The band gap of films that contain aluminium and the search for a wanted value

The aim of this search is to find which of 10 films that contain aluminium has a band gap of 1.98 eV, within 0.10 eV. The band gap is calculated with PBE in VASP for one candidate at a time.

Earlier calculations provide the mean nearest-neighbour distance of each candidate, and the table below summarises them.

\begin{tabular}{lrrr}
\hline
candidate & crystal structure & film & mean nearest-neighbour distance (Å) \\
\hline
Al6Co2CuIr3(10-10) & P-3m1 & 3.6 Å & 2.425 \\
Al2O3(010) & Pnnm & 19.4 Å & 1.728 \\
ZnAl4Pd(100) & I422 & 9.3 Å & 2.540 \\
GaAlN2(010) & Cm & 6.3 Å & 1.852 \\
Al2InSb3(010) & Imm2 & 20.2 Å & 2.717 \\
Al2GaInN4(010) & Cm & 6.5 Å & 1.885 \\
Al4SiO8(001) & C2/m & 14.8 Å & 1.779 \\
AlInBAs3(11-20) & P3m1 & 3.9 Å & 2.261 \\
AlGa2As2P(010) & Imm2 & 4.0 Å & 2.370 \\
Ba2AlSb(010) & – & 10 Å, Sb at the surface & 3.162 \\
\hline
\end{tabular}

The choice was guided by a trend seen in earlier results for films that contain aluminium, namely that a larger mean nearest-neighbour distance mostly comes with a smaller band gap. Starting with Al2GaInN4(010), the calculated band gap is 1.55 eV. This is too low, so a crystal with a smaller mean nearest-neighbour distance is tried next: Al2O3(010), whose mean nearest-neighbour distance is 1.728 Å. It gives 3.22 eV. By a linear estimate from the last two runs, the target lies at a mean nearest-neighbour distance of about 1.845 Å. The calculation for the nearest remaining candidate, GaAlN2(010) with 1.852 Å, gives 2.18 eV. The search therefore ends here. Following the guiding rule and the values computed so far, a mean nearest-neighbour distance between 1.852 Å and 1.885 Å would be expected for the crystal sought, although no untried candidate falls between these two values. The nearest result, against a target of 1.98 eV, was 2.18 eV for GaAlN2(010).